### Locating the biaxial strain in the (0001) plane at which Ta2N (P-31m) attains a target volume per atom

The aim is to find the biaxial strain in the (0001) plane at which the volume per atom of Ta2N (P-31m) reaches 13.406 Å³, within 0.020 Å³. This is determined by a series of r2SCAN calculations in the unnamed code. Calculations are available only at the following settings: -1.5, -0.75, 0, +0.75 and +1.5 %.

The initial setting is 0 %. This gives 13.282 Å³. So far the value is too low. It is known that stretching a crystal usually gives it more volume. The search therefore moves to +1.5 %, and the result is 13.523 Å³.

According to a linear estimate based on the last two runs, the target should be met at about +0.77 %. At +0.75 %, the nearest setting that can be used, the result is 13.401 Å³. This is within the tolerance around the target, and no further runs are needed. The search required three runs in total.